Which of 13 crystals that contain silicon has a volume per atom of 15.312 Å³, within 0.500 Å³? The volume per atom is calculated with LDA in CP2K, one candidate at a time.

For all candidates, the mean atomic mass is known in advance. The values are as follows.

| candidate | mean atomic mass (u) |
|---|---|
| Si3Sn2C (P3m1) | 55.6 |
| Si2Sn (P6/mmm) | 58.3 |
| SiTe3S (Cm) | 88.6 |
| SiSnAsP (R3m) | 63.2 |
| CdSiAs2 (Aem2) | 72.6 |
| Si4SnC5 (I-4) | 29.1 |
| TiCo6SiGe5 (P6mm) | 61.0 |
| Si11Ge (Cm) | 31.8 |
| SiGe5 (Imm2) | 65.2 |
| Si3Sn2 (Imm2) | 64.3 |
| CoNiSi4 (C2/m) | 38.3 |
| Si2GeSn (P-4m2) | 61.9 |
| ZrCuSiAs (P4/nmm) | 64.4 |

In earlier results for crystals that contain silicon, the mean atomic mass and the volume per atom mostly rise together: a higher mean atomic mass comes with a larger volume per atom. The search uses this.

The first candidate is TiCo6SiGe5. Its volume per atom comes out as 11.986 Å³. This is too low, so a crystal with a higher mean atomic mass is next: CdSiAs2, with 72.6 u. It gives 23.432 Å³. A straight line through the last two results puts the target at a mean atomic mass of about 64.4 u. Of the remaining candidates, ZrCuSiAs is nearest, with 64.4 u. It gives 15.418 Å³. This is the crystal sought. The search ends after three runs.